The aim is to set the share of Ge replaced by Si so that Ge (diamond) reaches a volume per atom of 22.437 Å³, to within 0.070 Å³. Calculations with Tersoff in LAMMPS are used for this. Only a fixed set of settings is allowed: 0, 12.5, 50, 75 and 100 %.

Run one, at 0 %, returns 22.626 Å³. The first setting was the outermost one available. Its value was too high. So the remaining choices all lie on one side. We try 50 % next and obtain 21.272 Å³.

A linear estimate from the last two points puts the target near 7 %. We run at 12.5 %, the closest setting on offer, and get 22.277 Å³. Settings 0 % and 12.5 % sit next to each other. Their results lie either side of 22.437 Å³. Neither falls within the tolerance. The best available is 12.5 %, at 22.277 Å³. Drawing a line between the two results gives about 7 %.